We look for a crystal among 11 crystals of three elements with an elastic constant C44 of 33 GPa, to within 2 GPa. Each run covers one candidate, with SevenNet-0+D3(BJ) in SevenNet.

For each candidate, the mean nearest-neighbour distance from earlier calculations is listed below.

```
candidate         structure  mean nearest-neighbour distance (Å)
TiNiGe         half-Heusler                               2.4318
LiInO2             P4_12_12                               1.9725
Sc2I3Br3                 R3                               2.7343
In2HgS4                 I-4                               2.4968
In2CdO4              spinel                               2.2059
YAlO3                  P3m1                               1.9894
MoTeSe                P-6m2                               2.6289
CdCS3                  R-3c                               1.9061
SiCO4                 F-43m                               1.4136
BaLiH3     cubic perovskite                               2.1372
Ga8Se7S                P3m1                               2.4466
```

Earlier results for crystals of three elements show that those with a larger mean nearest-neighbour distance mostly have a lower elastic constant C44. This guides the choice.

Run 1, MoTeSe: 8 GPa. The value falls short, so we choose a smaller mean nearest-neighbour distance. In2CdO4, with 2.2059 Å, gives 51 GPa. A linear estimate from the last two results places the target near a mean nearest-neighbour distance of 2.3830 Å. The closest remaining candidate is TiNiGe, at 2.4318 Å, which gives 32 GPa. This is the crystal that was looked for, and the search ends.